Our target is a volume per atom of 24.5 Å³, with a tolerance of 0.6 Å³. The candidates are 10 crystals that contain aluminium. We compute their volumes per atom one by one with PBE+D3(BJ) in the unnamed plane-wave code.

The following table lists the mean atomic mass of each candidate, which is known beforehand.

| candidate | structure | mean atomic mass (u) |
|---|---|---|
| AlB5SbN5 | Cm | 23 |
| AlGaIn2Se3S | P3m1 | 74 |
| Al2GaIn3Se6 | Cm | 78 |
| Al8Se7S | Cm | 50 |
| Al5Ga3Te2Se3S3 | P3m1 | 58 |
| AlB3PN3 | Pmm2 | 17 |
| Al2GaInTeSe3 | Cm | 75 |
| MgAl2H8 | P-3m1 | 8 |
| Al2AsBr | Cm | 52 |
| AlIn7Te2Se3S3 | P3m1 | 89 |

Earlier results give us a guide for crystals that contain aluminium. The mean atomic mass and the volume per atom mostly rise together in them. So a higher mean atomic mass points to a larger volume per atom. The search begins with AlB5SbN5, which gives 13.4 Å³. We are below the target. We therefore move to a higher mean atomic mass. The candidate AlGaIn2Se3S has 74 u and gives 25.9 Å³. That value is too high. A lower mean atomic mass should help, so we try Al5Ga3Te2Se3S3 (58 u). The result is 24.7 Å³. This lies within the tolerance. The search therefore stops at this crystal.